## Search over share of Te replaced by Se for a target volume per atom in IrTe2 (C2/m)

We look for the share of Te replaced by Se that gives IrTe2 (C2/m) a volume per atom of 22.34 Å³, to within 0.20 Å³, using PET-OMat-S in UPET. The only settings we can calculate are 0, 16.7, 50, 83.3 and 100 %.

Starting point 0 %. Result: 24.74 Å³. At the extreme setting tried first, the value is too high, so only one direction is open. The next run takes 50 % and returns 22.31 Å³. That lies close enough to 22.34 Å³, and the search ends after two runs. We interpolate between runs and find that exactly 22.34 Å³ corresponds to about 49.4 %.